Among 14 crystals of two elements, one with a maximum zone-centre phonon frequency without LO shift of 258 cm⁻¹ (tolerance 20 cm⁻¹) is wanted. Candidates are calculated singly with r2SCAN in the unnamed plane-wave code.

For each candidate, the mean nearest-neighbour distance is already known from previous calculations:

```
candidate    structure  mean nearest-neighbour distance (Å)
ZnCd         CsCl type                                 2.88
CoAs2           P2_1/c                                 2.33
Ge3Sn             P3m1                                 2.52
NbSe         NiAs type                                 2.64
TiRu         CsCl type                                 2.66
In3Pb             Cmmm                                 3.29
YbSe         rock salt                                 2.91
Nb2C         CdI2 type                                 2.20
ZnPb              Pmma                                 2.81
Y2O3               R3m                                 2.21
NbW4              R-3m                                 2.75
OsO2            rutile                                 1.95
SnC        zinc blende                                 2.19
SiF3             Fm-3m                                 1.76
```

In earlier results for crystals of two elements, the maximum zone-centre phonon frequency without LO shift is mostly lower where the mean nearest-neighbour distance is larger. The search relies on this within these crystals.

For SiF3, the first candidate, the calculated maximum zone-centre phonon frequency without LO shift is 677 cm⁻¹. Too high. The next candidate, NbSe, has a larger mean nearest-neighbour distance of 2.64 Å and gives 233 cm⁻¹. The last two results, on a straight line, reach the target at a mean nearest-neighbour distance of about 2.59 Å. We take Ge3Sn (2.52 Å), the nearest remaining, and get 271 cm⁻¹. This is within tolerance: Ge3Sn gives 271 cm⁻¹ for a target of 258 cm⁻¹, after three runs.